Adjusting the biaxial strain in the (001) plane to obtain the required minimum direct gap in AlGa2N3 (Cc)

For AlGa2N3 (Cc), the biaxial strain in the (001) plane is sought at which the minimum direct gap equals 4.459 eV within 0.010 eV. The search uses PBE0@PBE as implemented in GPAW. The crystal structures were relaxed beforehand with PBE, a different method from the one used for the values here. Only the settings -3, -2, -1 and 0 % are available for these runs.

A first calculation at 0 % returns 4.242 eV. Next is -1 %, which gives 4.341 eV. It was chosen because the first run, at an extreme of the range, gave a value below the target, so only one side of the range was left to search.

On a linear estimate from the two most recent runs, the target lies near -2.2 %. A run at -2 %, the nearest available setting, gives 4.424 eV. Continuing in the same direction, since the last step did not go far enough, a run at -3 % gives 4.484 eV. None of the available settings gives a result within tolerance. The nearest is -3 %, at 4.484 eV. The target, 4.459 eV, lies between the results for the neighbouring settings -3 % and -2 %, and a straight line between these reaches it at about -2.6 %.